The strain along [110] under uniaxial stress at which Fe (bcc) attains a specified volume per atom

The aim is to find the strain along [110] under uniaxial stress at which Fe (bcc) attains a volume per atom of 10.715 Å³ (tolerance 0.005 Å³). Calculations with LDA in CP2K 2026.2 are used to answer this. Calculations are available only at the following settings: 0, +0.75, +1.5 and +2.25 %.

The first run, at 0 %, gives 10.610 Å³. At this stage the result is too low. It is known that stretching a crystal usually gives it more volume. The search therefore moves to +0.75 %, where the value is 10.643 Å³. A linear estimate from the last two results places the target near +2.39 %. At +2.25 %, the closest setting available, the value is 10.713 Å³. This lies within the tolerance, and the search ends here.